The aim is a crystal among 14 crystals that contain nitrogen whose density is 8.2 g/cm³, within 0.4 g/cm³. The density is obtained with MACE-MPA-0 in MACE 0.3.16 for one candidate after another.

For each candidate, the mean atomic mass is known in advance:

| candidate | structure | mean atomic mass (u) |
|---|---|---|
| Nb3CN2 | Immm | 53.1 |
| Al3In3B2N8 | P3m1 | 34.9 |
| HfV4N5 | Immm | 45.2 |
| HfNb3N4 | I4/mmm | 64.2 |
| Nb3AlN4 | Pm-3m | 45.2 |
| Zr3Ti3MoN7 | Cm | 43.7 |
| Ta3Al3N8 | Pm | 52.6 |
| Ti5NbN6 | C2/m | 34.7 |
| TiNbCN | R3m | 41.7 |
| Ta3WN4 | Imm2 | 97.8 |
| ScAl4InN6 | P3m1 | 29.3 |
| Hf5B4N | R-3m | 95.0 |
| HfWCN | P3m1 | 97.1 |
| SrSbNO2 | I4/mcm | 51.1 |

Earlier data on crystals that contain nitrogen show that the density is mostly higher where the mean atomic mass is higher. This holds for crystals that contain nitrogen and directs the search.

A first calculation for SrSbNO2 yields 6.2 g/cm³. The result falls short of the target. HfNb3N4, whose mean atomic mass is higher at 64.2 u, follows and gives 9.5 g/cm³. A straight line through the last two results puts the target at a mean atomic mass of about 59.0 u. Nb3CN2 comes nearest among those left, at 53.1 u, and gives 7.9 g/cm³. The crystal matches the target of 8.2 g/cm³. The search ends after three runs.